### Searching crystals that contain niobium for a given mean nearest-neighbour distance

I wanted to find, among 12 crystals that contain niobium, one with a mean nearest-neighbour distance of 2.6952 Å give or take 0.0200 Å. Each candidate was calculated in turn with PET-OMat-S in UPET.

Here are the candidates with their known mean atomic mass:

| candidate | structure | mean atomic mass (u) |
|---|---|---|
| HfNbN2 | Pmmn | 75 |
| HfTa2NbN4 | Pmm2 | 86 |
| TiTaNb2Ru8 | R3m | 102 |
| NbMo | Cmmm | 94 |
| Nb3AlPtMo3 | Pmm2 | 99 |
| NbH2 | fluorite | 32 |
| TiNbN2 | P4/mmm | 42 |
| NbMo3 | P4/mmm | 95 |
| Nb2Pd3Te8 | Pbam | 117 |
| TiNbCo2Si2 | P2_1/m | 52 |
| ZrHfNbCN2 | P4/mmm | 67 |
| TaNb3Ge4Bi2Sb2 | I4mm | 118 |

I chose the next candidate using a trend from earlier results: for crystals that contain niobium, a higher mean atomic mass mostly means a larger mean nearest-neighbour distance. First I calculated TaNb3Ge4Bi2Sb2 and got 2.7977 Å. Since the value is too high, the next choice is TiTaNb2Ru8, whose mean atomic mass is lower at 102 u. The result is 2.6870 Å. That matches 2.6952 Å, so this is the crystal I was after, found in two runs.